**Finding the share of As replaced by P that gives Al2SbAs (R3m) the wanted lattice parameter b**

Using PBEsol in VASP 6.6.1, we look for the share of As replaced by P at which Al2SbAs (R3m) reaches a lattice parameter b of 4.1624 Å, allowing 0.0040 Å either way. The available settings are 0, 33.3, 66.7 and 100 %, and no others can be run.

The first result, at 100 %, is 4.1053 Å. With the first run at one end of the range and its value too low, the remaining choices all lie on one side. Running 66.7 % gives 4.1327 Å. A straight line through the last two runs reaches the target at about 31 %. The nearest available setting is 33.3 %, which gives 4.1602 Å. This falls inside the tolerance, so the search is finished.